## Adjustment of biaxial strain in the (100) plane to set the density of AlGaInP3 (Cm)

Target: a density of 3.643 g/cm³ for AlGaInP3 (Cm), to within 0.007 g/cm³. Variable: biaxial strain in the (100) plane. Calculations: MACE-MPA-0, MACE 0.3.16. Calculations are available only at -1.6, -0.8, 0, +0.8 and +1.6 %.

The search begins at -0.8 % with a result of 3.755 g/cm³. It is known that stretching a crystal usually lowers its density. As the value so far is too high, the search continued with 0 %. The result was 3.717 g/cm³.

A straight line through the last two runs reaches the target at about +1.56 %. The nearest available setting is +1.6 %, which gives 3.642 g/cm³. This is within the tolerance of the target, and the search ends.